The question here is which of 11 crystals that contain lithium has a formation energy of −0.3498 eV/atom, within 0.0700 eV/atom. The formation energy was calculated with LDA in SIESTA 5.4.2, for one candidate at a time. Earlier calculations give the mean nearest-neighbour distance of every candidate. These values are collected in the table below.

| candidate | mean nearest-neighbour distance (Å) |
|---|---|
| LiAlGe (half-Heusler) | 2.56 |
| LiBi (R-3m) | 3.01 |
| Li2CdAg3 (P-3m1) | 2.64 |
| LiGaSe2 (Pna2_1) | 2.42 |
| LiInS2 (P3m1) | 2.38 |
| LiTlI2 (P4/mmm) | 3.37 |
| LiYTe2 (R-3m) | 2.98 |
| RbLiO (P6_3/mmc) | 2.29 |
| SrLi2Nb2O7 (I4/mmm) | 2.02 |
| Li3ClO (Pm-3m) | 2.06 |
| Li3ZnPt3Sn (Pmm2) | 2.64 |

For crystals that contain lithium, earlier results indicate that the formation energy is mostly higher where the mean nearest-neighbour distance is larger. The choice of candidates follows this trend.

A first calculation for Li3ClO gives −2.1435 eV/atom.

The result falls short of the target, which points to a crystal with a larger mean nearest-neighbour distance. For LiBi, with 3.01 Å, the value is −0.3709 eV/atom.

The value for LiBi, −0.3709 eV/atom, lies within the tolerance of the target, so the search stops here after two runs.